Task: set the biaxial strain in the (0001) plane so that the in-plane stress of SiGe (P-6m2) is -1.680 GPa, within 0.300 GPa. Method: Tersoff. Program: LAMMPS. Runs are possible only at -1.6, -0.8, +0.8 and +1.6 %.

The search starts at +1.6 %. The result is 3.047 GPa. The value so far is too high. Since more stretching needs more tensile stress, the next setting is +0.8 %. It gives 1.565 GPa. The last two runs define a straight line. It meets the target near -0.95 %. The closest setting is -0.8 %, which gives -1.647 GPa. This matches -1.680 GPa within the tolerance. The search stops after three runs.